### Reaching a set density in KCl (rock salt) by adjusting the share of K replaced by Rb

For KCl (rock salt), the share of K replaced by Rb is varied until the density reaches 2.681 g/cm³ within 0.040 g/cm³. Each run is a PET-OMAD-S calculation in UPET. No values are stored for settings other than 0, 25, 50, 75 and 100 %.

First, at 0 %: 2.036 g/cm³. With the first run at an extreme setting and a result below the target, there is no room to go further out. The search continues with 50 % and obtains 2.465 g/cm³. Drawing a straight line through the last two results puts the target near 75 %. The closest setting on offer, 75 %, gives 2.670 g/cm³. With the target of 2.681 g/cm³ met within the tolerance, the search ends.